Ba2Sc4ZrHfO12 (Pm): solving for the pressure at a wanted density

Target: density of Ba2Sc4ZrHfO12 (Pm) equal to 6.07 g/cm³ within 0.03 g/cm³, varying pressure. Method PBEsol, code VASP 6.6.1. The setting can only take the values 0, 4, 8 and 16 GPa.

Starting at 16 GPa gives 6.58 g/cm³. The value so far is too high. Since pressure raises the density, the next setting to try is 4 GPa, which gives 6.21 g/cm³.

A straight line through the last two runs hits the target at about -0.5 GPa. The nearest available setting is 0 GPa, which gives 6.07 g/cm³. That is within the tolerance of the target, so the search stops here after three runs.